**Search over uniaxial strain along x for a target energy above the undeformed crystal of ZnGeAs2 (chalcopyrite)**

Target: energy above the undeformed crystal of ZnGeAs2 (chalcopyrite) equal to 6.7 meV/atom (tolerance 0.3 meV/atom). Varied: uniaxial strain along x. Method: PBEsol, the unnamed code. Calculations are available only at -3, -2.25, -1.5 and -0.75 %.

At -0.75 %, the first calculation yields 0.4 meV/atom.

The current value is too low. Since the energy rises as the crystal is deformed further, the next setting is -2.25 %, which gives 3.8 meV/atom.

The previous step was too small. Going further, to -3 %, gives 6.8 meV/atom.

This value meets the target within the tolerance, and the search is finished after three runs.